**Tuning the effective electron mass of La2LuAlO6 (C2/m) through the strain along [001] under uniaxial stress**

The goal is to find the strain along [001] under uniaxial stress at which the effective electron mass of La2LuAlO6 (C2/m) comes to 0.86 mₑ, give or take 0.01 mₑ. The tool for this is PBE+D3, run in CP2K. Runs were possible at a fixed set of values, namely -1.6, -0.8, 0, +0.8 and +1.6 %.

A first run at 0 % returns 0.84 mₑ.
The value is too low. One run cannot tell us the direction, so we try +0.8 % next. The result is 0.86 mₑ.
That is within the tolerance, so the search ends here.